Search over volume per atom for a target pressure in La (diamond)

This section describes a search for the volume per atom that brings the pressure of La (diamond) to 0.0 GPa, within a tolerance of 0.6 GPa. All runs used RPBE in the unnamed code. Only the settings 35.451, 36.993, 40.075, 41.617 and 43.158 Å³ are accessible in these calculations.

A first run at 35.451 Å³ gives 3.9 GPa. At this point the value is too high. It is known that a smaller volume means a higher pressure. Following this, we chose 36.993 Å³, which gives 1.7 GPa. The last step went in the right direction but not far enough, so the next run goes further, to 41.617 Å³. It gives -2.1 GPa. A straight line through the last two runs reaches the target at about 39.1 Å³. The nearest available setting is 40.075 Å³, which gives -1.2 GPa. No available setting meets the tolerance. The results for 36.993 Å³ and 40.075 Å³, which are neighbours, bracket the target of 0.0 GPa, and of the two, 40.075 Å³ comes closest with -1.2 GPa. Linear interpolation puts the target at about 38.8 Å³.